I search 11 crystals that contain oxygen for a mean nearest-neighbour distance of 2.4232 Å, within 0.0200 Å. Each candidate gets its own PW91 calculation in SIESTA 5.4.2. For each candidate, the mean atomic mass is already known. The table gives it.

```
candidate,mean atomic mass (u)
ZrTi2Pb3O9 (Pmm2),63.5
ZnO (P4_2/mnm),40.7
Sr2ZrHfO6 (I4/m),54.1
ZnO (zinc blende),40.7
BaTiO3 (P4mm),46.6
V3WO8 (Pmmm),38.7
TiO2 (I4_1/amd),26.6
ZnGaTlO4 (R3m),57.6
Ge3SnO8 (C2),38.7
La2O3 (P-3m1),65.2
Ag2ReTcO8 (I-4),52.2
```

Among crystals that contain oxygen, a higher mean atomic mass mostly goes with a larger mean nearest-neighbour distance, according to earlier results. That guides which candidate I try.

I start with Ag2ReTcO8, which gives 1.8842 Å.

The result falls short, so a crystal with a higher mean atomic mass comes next. For La2O3 (65.2 u) I get 2.4511 Å.

The linear estimate from the last two results points to a mean atomic mass of about 64.6 u. ZrTi2Pb3O9 is nearest among those left, with 63.5 u, and comes out at 2.0448 Å.

The search stops here. Going by the results and the rule that guides the search, the crystal we want has a mean atomic mass from 63.5 u to 65.2 u. No remaining candidate falls there, and the nearest value I find is 2.4511 Å, for La2O3.